Suppose we need the mean nearest-neighbour distance of MgGeN2 (R-3m) to be 2.090 Å, within 0.002 Å. Calculations with PBEsol in VASP 6.6.1 tell us which biaxial strain in the (0001) plane achieves this. Calculations are available only at the following settings: -2, -1, 0, +1 and +2 %.

The first run, at 0 %, gives 2.079 Å.
The value so far is too low. Since stretching a crystal usually moves its atoms apart, the next setting to try is +2 %, which gives 2.103 Å.
The last two runs, joined by a straight line, suggest about +0.9 %. We therefore try +1 %, the nearest available setting, which gives 2.091 Å.
This is close enough to 2.090 Å to end the search, which took three runs in total.